We sought the thickness of a film with (11-20) faces at which the mean nearest-neighbour distance of CoPdO2 (R-3m) reaches 1.8829 Å, within 0.0008 Å, using PET-MAD-S 1.6 calculations in UPET. Runs can be carried out only at 4.3, 5.7, 7.2 and 8.6 Å, with no intermediate settings.

The first run, at 4.3 Å, gives 1.8702 Å. With the first run placed at one end of the range of settings and its result too low, all remaining candidates lie on a single side. Among them, 7.2 Å comes next, and it gives 1.8825 Å. Since this is within the tolerance, the search is complete after two runs.